**Determination of the strain along [0001] under uniaxial stress giving a set density for Si3Ge3N8 (P-6)**

Target: a density of 4.14 g/cm³ within 0.01 g/cm³ for Si3Ge3N8 (P-6). Variable: strain along [0001] under uniaxial stress. Calculations: PBE, GPAW. The admissible settings are -2, -1, 0, +1 and +2 %, and no others.

First result, at 0 %, is 4.19 g/cm³. Result so far: too high. Known relation: stretching a crystal usually lowers its density. Next setting accordingly: +2 %. Value: 4.14 g/cm³. This is close enough to the target, and the search ends here after two runs.